The question is at which pressure the lattice parameter a of MnFeNi6 (P4/mmm) reaches 3.46 Å, within 0.01 Å. It is answered by calculations with PBEsol in VASP. At settings other than 0, 2, 4 and 8 GPa, no runs could be done.

The search begins at 0 GPa, where the result is 3.50 Å. It is known that pressure usually shortens the lattice parameters. With the current value too high, the search therefore moves to 4 GPa, where the result is 3.48 Å. Drawing a straight line through the two most recent results gives an estimate of about 8.0 GPa. At the nearest available setting, 8 GPa, the value is 3.46 Å. With this value the tolerance is met, and the search is complete.